# Control of the biaxial strain in the (001) plane to set the mean nearest-neighbour distance of Zn5NiCu4 (P4/mmm)

Objective: the biaxial strain in the (001) plane at which Zn5NiCu4 (P4/mmm) has a mean nearest-neighbour distance of 2.5773 Å, to within 0.0008 Å. Method: PET-OMat-S as implemented in UPET. Calculations are available only at the following settings: -1.6, -0.8, 0, +0.8 and +1.6 %.

The first setting, 0 %, yields 2.5730 Å. The value falls short of the target, and the direction of change is not yet known. A run at +1.6 % gives 2.5650 Å. A straight line through the last two runs reaches the target at about -0.86 %. The nearest available setting, -0.8 %, gives 2.5770 Å. This meets the target of 2.5773 Å within tolerance, and the search stops.